# Selection of a crystal with a specified band gap from crystals that contain zinc

The question addressed was which of 11 crystals that contain zinc attains a band gap of 0.840 eV, within 0.100 eV. The band gap was calculated successively for single candidates, using PBE with CP2K. For each candidate, the mean nearest-neighbour distance was determined in earlier calculations. These values are listed in the following table.

```
candidate             mean nearest-neighbour distance (Å)
Zn3AlInO6 (R3m)                                    1.9793
MgZnTe2 (Cm)                                       2.7225
Zn3SeS2 (P3m1)                                     2.3783
Zr4ZnPbC2 (P-6m2)                                  2.5165
ZnSnSb2 (I-42d)                                    2.7368
ZnPbS2 (R-3m)                                      2.7111
Zn2Cd2GeSn3O12 (R3)                                2.0428
HfZnCu2Se4 (I-42m)                                 2.4738
Zn3WPb3Sb2O14 (P321)                               1.9909
Sr2ZnWO6 (P2_1/c)                                  2.0747
ZnHgSe2 (P3m1)                                     2.5579
```

Since, for crystals that contain zinc, a larger mean nearest-neighbour distance has mostly been accompanied by a smaller band gap in earlier results, candidates are chosen with this in view.

A first calculation for Zn3SeS2 gave 1.375 eV. Since the last result was too high, a candidate with a larger mean nearest-neighbour distance was taken. For Zr4ZnPbC2 (2.5165 Å), 0.000 eV was obtained. Drawing a straight line through the previous two results pointed to a mean nearest-neighbour distance of about 2.4321 Å. Among those left, HfZnCu2Se4 (2.4738 Å) was closest. Its result was 0.892 eV. This crystal meets the tolerance and is recorded as the result of the search, which required three runs.